Calculations with PBEsol in CP2K serve to find the strain along [0001] under uniaxial stress at which the density of Mo2As2O (R-3m) equals 6.06 g/cm³ within 0.01 g/cm³. Calculations are available only at -1.5, 0, +1.5 and +3 %.

The search starts at 0 %, which gives 5.97 g/cm³. The value so far is too low. Since stretching a crystal usually lowers its density, the next setting is -1.5 %, which gives 6.06 g/cm³. The result meets the target of 6.06 g/cm³ within the tolerance, so the search stops here.